Screening crystals that contain zinc for a crystal with a given minimum direct gap

The aim is to find which of 15 crystals that contain zinc has a minimum direct gap of 2.286 eV within 0.100 eV. Calculations with AM05 in VASP treat the candidates one after the other. All calculations use structures that we first relax with PBEsol. The candidates and their known mean atomic mass are as follows.

| candidate | structure | mean atomic mass (u) |
|---|---|---|
| ScZnGaO4 | R3m | 35 |
| Zn4PbS5 | R3m | 63 |
| Zn5Te3S2 | R3m | 77 |
| ZnSiO3 | R-3 | 28 |
| ZnSiO3 | Ibam | 28 |
| Zn4PbSe5 | R3m | 86 |
| MgZnO2 | R-3m | 30 |
| ZnCdSe2 | R3m | 84 |
| ZnSiO3 | C2/m | 28 |
| Mg3Zn2O5 | R-3m | 28 |
| ZnCd3S4 | Cm | 66 |
| ZnCdSeS | P3m1 | 72 |
| K3ZnH5 | I4/mcm | 21 |
| Cu2ZnSnS4 | I-4 | 55 |
| ZnPbSb4O12 | P-31m | 53 |

The choice of candidates follows a trend seen in earlier results for crystals that contain zinc. In these, a higher mean atomic mass usually comes with a smaller minimum direct gap. ZnCdSeS comes first, with a calculated minimum direct gap of 1.250 eV. The result lies below the target, which points to ZnPbSb4O12 with its lower mean atomic mass of 53 u. It yields 2.240 eV. With this result inside the tolerance, the search identifies this crystal and concludes after two runs.